At what share of S replaced by Se does the lattice parameter c of Cu2ZnSnS4 (I-4) come to 11.311 Å, within 0.030 Å? To find out, calculations were run with PBEsol in GPAW. Calculations are available only at the settings 0, 25, 50, 75 and 100 %.

Starting at 25 %, the calculation produces 10.909 Å. A second point is needed, as the value is too low but one run cannot show which way to go. At 0 %, the result is 10.768 Å.

A linear estimate from the last two results places the target near 96 %. The closest setting that can be used is 100 %, and it yields 11.325 Å. This meets the target of 11.311 Å within the tolerance, and the search concludes after three runs.